Among 11 crystals of space group R-3, one with a Debye temperature of 404.29 K is wanted, to within 20.00 K. The Debye temperature is obtained for each candidate in turn with MACE-MPA-0, using MACE.

The following table lists the mean nearest-neighbour distance of the candidates, drawn from calculations carried out earlier.

<table>
<tr><th>candidate</th><th>mean nearest-neighbour distance (Å)</th></tr>
<tr><td>TaPb2BiO6</td><td>2.17</td></tr>
<tr><td>Pd3PtSe8</td><td>2.53</td></tr>
<tr><td>GaInO3</td><td>2.01</td></tr>
<tr><td>Mn5CuSe6</td><td>2.67</td></tr>
<tr><td>AlGaS3</td><td>2.39</td></tr>
<tr><td>AlGaB2O6</td><td>1.51</td></tr>
<tr><td>AlGa8Ni6</td><td>2.44</td></tr>
<tr><td>PdPt3Sb8</td><td>2.71</td></tr>
<tr><td>SiSn3O8</td><td>1.92</td></tr>
<tr><td>CaY2CrO6</td><td>2.04</td></tr>
<tr><td>Al6WO12</td><td>1.89</td></tr>
</table>

The choice is guided by earlier results for crystals of space group R-3: within that group, those with a larger mean nearest-neighbour distance mostly show a lower Debye temperature. For AlGaS3, the first candidate, the Debye temperature comes out at 324.72 K. Since the result falls short of the target, TaPb2BiO6 is chosen next for its smaller mean nearest-neighbour distance of 2.17 Å. Its value is 255.39 K. The value for TaPb2BiO6 departs from the target, contrary to expectation from its mean nearest-neighbour distance. Other factors play a part, and the search proceeds. Since the result falls short of the target, SiSn3O8 is chosen next for its smaller mean nearest-neighbour distance of 1.92 Å. Its value is 620.78 K. The last two results, taken on a straight line, point to a mean nearest-neighbour distance of about 2.07 Å. Of those still untried, CaY2CrO6 (2.04 Å) lies closest, and it gives 398.57 K. This crystal matches the target within the tolerance and is the one sought.